Goal: a substitution energy of -1.105 eV, within 0.080 eV, among 9 point defects in crystals that contain silicon. Method SevenNet-l3i5, program SevenNet, one crystal per run.

Known values of change in volume per atom from previous calculations, per candidate:

```
candidate,crystal structure,defect,change in volume (%)
TiSiC2,P3m1,"N-doped, −1.5% biaxial strain in the (0001) plane, cell of 32 atoms",-0.17
ZrHfSi2,Amm2,"As-doped, cell of 24 atoms",1.06
SiGe3O8,R-3,"Sb-doped, cell of 24 atoms",3.33
Si2GeSnC2,P3m1,"N-doped, cell of 36 atoms",-0.06
ZrSiC2,R3m,"B-doped, +3.6% biaxial strain in the (0001) plane, cell of 28 atoms",0.77
CoNiSi4,R-3m,"Pt-doped, cell of 24 atoms",2.50
Si6GeC,P3m1,"Al-doped, cell of 32 atoms",-0.56
Ta2Si,antifluorite,"P-doped, cell of 24 atoms",-0.79
SiGeN2O,Cc,"F-doped, cell of 30 atoms",2.82
```

The choice of candidates relies on earlier results for point defects in crystals that contain silicon, in which a larger change in volume per atom has mostly come with a higher substitution energy.

1. Sb-doped SiGe3O8 first. Result 0.783 eV.
2. Above target. The next candidate, As-doped ZrHfSi2, has a smaller change in volume per atom of 1.06 % and returns 0.242 eV.
3. Above target, so smaller change in volume per atom next: Al-doped Si6GeC, change in volume per atom -0.56 %, gives 0.300 eV.
4. Against the heuristic: Al-doped Si6GeC is further from the target. Change in volume per atom is not all that counts. Continuing. To lower the result, a candidate with a smaller change in volume per atom was selected, namely P-doped Ta2Si (-0.79 %). It gave -1.138 eV.

That meets the target of -1.105 eV, so this crystal is the one looked for. Stopped after four runs.